How the density of CaZrPd4Bi2 (R-3m) responds to biaxial strain in the (0001) plane

The aim is to find the biaxial strain in the (0001) plane at which the density of CaZrPd4Bi2 (R-3m) reaches 9.740 g/cm³, within 0.007 g/cm³. Calculations with PET-MAD-S 1.6 in UPET 0.3.1 answer this. Calculations could be carried out at 0, +0.5, +1 and +1.5 % and at no other settings.

Run one is at 0 %, with a result of 9.825 g/cm³.

The value obtained so far is too high. Since stretching a crystal usually lowers its density, the search moves to +0.5 %. This run gives 9.780 g/cm³.

A linear estimate from the last two points puts the target near +0.94 %. We run at +1 %, the closest setting available. The result is 9.735 g/cm³.

The result falls within the tolerance. In total, the search took three runs.